The search covers 12 crystals of two elements, with a density of 5.65 g/cm³, within 0.30 g/cm³, as the aim. One candidate at a time is calculated with PBEsol+D3 in GPAW. For all candidates, the mean atomic mass is known in advance:

```
candidate,structure,mean atomic mass (u)
CdS,wurtzite,72.2
TiC,rock salt,29.9
ZrS,rock salt,61.6
PdTe,NiAs type,117.0
Al3Cu2,P-3m1,41.6
CoPd3,Cu3Au type,94.5
TiRh3,Cu3Au type,89.1
Al2Cu,I4/mmm,39.2
RbAu,CsCl type,141.2
Na2S,antifluorite,26.0
TiO,Pm-3m,31.9
Ni3Ge,Cu3Au type,62.2
```

Earlier results for crystals of two elements show that those with a higher mean atomic mass mostly have a higher density. The choice of candidate follows this rule.

Starting with Ni3Ge, the result is 9.61 g/cm³. Too high. Moving to a lower mean atomic mass, the next candidate is Na2S (26.0 u), which gives 1.96 g/cm³. A straight line through the last two results puts the target at a mean atomic mass of about 43.5 u. Of the crystals left, Al3Cu2 comes nearest, at 41.6 u, and gives 4.88 g/cm³. Since the result is too low, ZrS is taken next, with its higher mean atomic mass of 61.6 u. It gives 6.06 g/cm³. After four runs, the search closes without a match. The guiding rule and the data gathered point to a mean atomic mass between 41.6 u and 61.6 u, but none of the remaining candidates lies there. The nearest value obtained was that of ZrS, at 6.06 g/cm³.